The task is to find the share of C replaced by N at which C (R-3m) has a lattice parameter c of 9.861 Å, within 0.008 Å. The calculations are carried out with r2SCAN+rVV10 in VASP. The set of available settings is limited to 0, 2, 3.12 and 6.25 %.

The first run, at 0 %, gives 10.025 Å.

At the extreme setting the value is too high. With no setting further out to try, the search has to continue on the opposite side, and 2 % is the next candidate. Its result is 9.952 Å.

From a straight line through the two most recent points, the target lies near 4.5 %. At 3.12 %, the nearest available setting, the result is 9.934 Å.

A linear estimate from the last two runs puts the target at about 7.7 %. The nearest setting we can use is 6.25 %, giving 9.866 Å.

With 9.866 Å at 6.25 %, the target is met, after four runs in all.